Here I try to find, out of 11 crystals that contain oxygen, one whose volume per atom is 12.722 Å³ within 0.300 Å³. Each candidate is calculated separately with r2SCAN+D3(BJ)-ATM in the unnamed code. I already have the mean atomic mass for every candidate, as listed here.

```
candidate,structure,mean atomic mass (u)
ZnAlNO,Pmc2_1,31
CdH2O2,P-3m1,29
Sr4TiSnO8,C2/m,46
SrZrO3,I4/mcm,45
Ca2Ge3O8,C2/m,33
ZnAl2O4,spinel,26
La2O3,P-3m1,65
NaNbO3,R3m,33
VO2,P4_2/mnm,28
KNaNb2O6,R3m,34
Ba3Nb2O8,R-3m,56
```

My choice was guided by earlier results for crystals that contain oxygen. In these, a higher mean atomic mass mostly comes with a larger volume per atom.

1. The first candidate is ZnAl2O4, with a volume per atom of 9.360 Å³.
2. That is too low, so I take a crystal with a higher mean atomic mass next: SrZrO3, with 45 u. It gives 13.828 Å³.
3. To bring the value down, I pick KNaNb2O6, with a lower mean atomic mass (34 u), and get 12.639 Å³.

With this result, the search is complete. This is the crystal I was after.